This page records a search among 10 crystals of space group C2/m for a formation energy of 0.38 eV/atom, with a tolerance of 0.06 eV/atom. Each candidate is calculated in turn with PBE in GPAW. For every candidate, the mean atomic mass is known in advance and is listed below.

```
candidate    mean atomic mass (u)
Ta3Al2C5                     65.7
GaAuTe2                     130.5
Zr3Ti2N5                     43.9
TiWSn6                      118.0
Co3RuSi8                     41.9
Ti4NbN5                      35.4
Ge5Se3S2                     66.4
MgZn2Cd2Se5                  77.5
Ge8Se5S3                     67.0
Zn2NiPt3                    129.1
```

In earlier work on crystals of space group C2/m, the formation energy has generally been higher where the mean atomic mass is higher, so we pick candidates with that in mind.

Starting with Ge8Se5S3, the result is -0.22 eV/atom. Too low, then, so we look for a higher mean atomic mass and pick TiWSn6 (118.0 u). The result is 0.35 eV/atom. This is the crystal we were looking for, so the search ends here.